# Biaxial strain in the (001) plane and the band gap of CsCaF3 (cubic perovskite): locating a target value

The task is to find the biaxial strain in the (001) plane at which CsCaF3 (cubic perovskite) has a band gap of 8.92 eV. A deviation of 0.01 eV is allowed. Each run is a calculation with HSE06@PBE, done in GPAW. All structures were first relaxed. This was done with PBE. Calculations are available only at 0, +1, +2 and +3 %.

Start with 0 %. The calculation returns 9.01 eV.
Step 2. The value from the first run is too high. That run used an end setting, so all remaining settings lie on one side of it. We take +1 % next. The result is 8.92 eV.
This value is close enough to the target of 8.92 eV. The search stops here.